The question is which of 13 films with (11-20) faces that contain nickel has a surface energy of 1.33 J/m², within 0.06 J/m². The surface energy is calculated with EAM in LAMMPS, one candidate at a time.

Earlier calculations supply the mean nearest-neighbour distance of the candidates, which the table below collects.

| candidate | crystal structure | film | mean nearest-neighbour distance (Å) |
|---|---|---|---|
| NiCu(11-20) | R-3m | 8.6 Å | 2.4893 |
| Al7Ni(11-20) | P-6m2 | 4.2 Å | 2.6863 |
| NiAg(11-20) | WC type | 5.5 Å | 2.5246 |
| CoNiCu(11-20) | P3m1 | 6.2 Å | 2.4713 |
| FeCo2Ni4(11-20) | R-3m | 3.7 Å | 2.4529 |
| Co2NiPd(11-20) | R-3m | 3.8 Å | 2.4608 |
| AlCoNi(11-20) | P3m1 | 6.5 Å | 2.4454 |
| Ni2Pd(11-20) | P-3m1 | 3.9 Å | 2.4803 |
| Fe3CoNiPt(11-20) | P3m1 | 7.9 Å | 2.4197 |
| AlNi(11-20) | P3m1 | 8.2 Å | 2.4483 |
| CoNiPd(11-20) | P3m1 | 6.5 Å | 2.4897 |
| AlNiCu(11-20) | P3m1 | 6.7 Å | 2.5214 |
| Al4NiCu2(11-20) | R3m | 6.9 Å | 2.5923 |

Among films with (11-20) faces that contain nickel, a larger mean nearest-neighbour distance has mostly come with a lower surface energy in earlier results, which guides the selection.

1. Starting with AlCoNi(11-20), the result is 2.68 J/m².
2. Since the result is too high, Al7Ni(11-20) is taken next, with its larger mean nearest-neighbour distance of 2.6863 Å. It gives 1.19 J/m².
3. Since the result is too low, NiAg(11-20) is taken next, with its smaller mean nearest-neighbour distance of 2.5246 Å. It gives 1.21 J/m².
4. This result is too low, so a crystal with a smaller mean nearest-neighbour distance is taken next: AlNiCu(11-20), with a mean nearest-neighbour distance of 2.5214 Å. It gives 1.53 J/m².

The results so far, together with the rule that guided the search, place the mean nearest-neighbour distance of the wanted crystal between 2.5214 Å and 2.5246 Å, yet no untried candidate falls in that interval. The closest result, 1.21 J/m², belongs to NiAg(11-20), and the search ends here after four runs.